**Target ionisation energy in sheets that contain gallium: candidate search**

Search among 8 sheets that contain gallium for an ionisation energy of 5.1 eV, within 0.1 eV. Method: PBE+D3(BJ) in SIESTA, one candidate per run. The band gap of each candidate is known from earlier calculations:

| candidate | form | band gap (eV) |
|---|---|---|
| GaS | single layer | 2.503 |
| GaTe | 2 layers | 1.350 |
| GaSe | 4 layers | 1.182 |
| GaIn2Se3 | single layer | 1.761 |
| GaSBr | single layer | 1.452 |
| Ga2SeS | 4 layers | 1.376 |
| Ga4Te2SeS | single layer | 1.529 |
| GaInSeS | 2 layers | 1.258 |

The choice relies on earlier results for sheets that contain gallium: where the band gap is larger, the ionisation energy is mostly higher. Starting with GaS, the calculation gives 5.9 eV. A candidate with a smaller band gap should bring the value down. The next one is GaIn2Se3, whose band gap is 1.761 eV, and it gives 5.9 eV. Above target. GaSe, whose band gap is smaller at 1.182 eV, gives 5.0 eV. With a target of 5.1 eV, this crystal meets the criterion, and no further crystals are needed.